# Biaxial strain in the (111) plane as a control on the mean nearest-neighbour distance of SrTiO3 (cubic perovskite)

At which biaxial strain in the (111) plane would the mean nearest-neighbour distance of SrTiO3 (cubic perovskite) come to 2.1527 Å, within 0.0010 Å? We answered this with RPBE runs in SIESTA. The search was limited to the settings for which runs were possible, namely -1, 0, +1 and +2 %.

Starting at +1 %, we obtained 2.1599 Å. The result so far was too high. It is known that stretching a crystal usually moves its atoms apart, so -1 % was chosen next and gave 2.1390 Å. A linear estimate from the last two runs put the target near +0.3 %, so we ran at 0 %, the closest setting available. It gave 2.1522 Å. That result lay close enough to the target of 2.1527 Å, so no further runs were made.